**Search over pressure for a given lattice parameter c of Si4Sn3C (Pm)**

The question is at which pressure the lattice parameter c of Si4Sn3C (Pm) comes to 8.17 Å, within 0.01 Å. The runs use PBEsol in VASP. Calculations can be done at 0, 0.5, 1 and 2 GPa and at no other setting.

First run at 0.5 GPa. Result: 8.21 Å. Result so far: too high. From physics, pressure usually shortens the lattice parameters. The search therefore continues with 2 GPa, which gives 8.17 Å. This matches 8.17 Å within the tolerance. The search stops after two runs.